Our task concerns TiNiGe (Pnma). We look for the pressure at which its volume per atom is 12.839 Å³, within 0.030 Å³. The calculations use PET-OMat-S+D3(BJ) and run in UPET. Keep in mind that only a few settings are available. They are 0, 3, 6 and 9 GPa.

Our starting point is 0 GPa. There the calculation gives 13.454 Å³. The current value is too high. Here the physics helps, since pressure lowers the volume per atom. The next setting is therefore 3 GPa. It gives 13.222 Å³. The last two runs define a straight line. That line hits the target near 8.0 GPa. We run at 9 GPa, the nearest setting, and obtain 12.819 Å³. The result is close enough to the target of 12.839 Å³. We can stop the search now.